We want the biaxial strain in the (001) plane that brings the volume per atom of ScNi (CsCl type) to 16.645 Å³, give or take 0.060 Å³. Calculations with MACE-MPA-0, run in MACE 0.3.16, are used to find it. For reference, the available settings are -3, -1.5, 0, +1.5 and +3 %, and no others.

We begin at -1.5 %, which gives 15.719 Å³. 0 % was chosen next because stretching a crystal usually gives it more volume and the last value was too low. It comes out at 16.006 Å³. On a straight line through the last two results, the target would lie at about +3.3 %. The nearest setting to hand is +3 %. It gives 16.610 Å³. Inside the tolerance, so no further runs are needed. Three runs in all.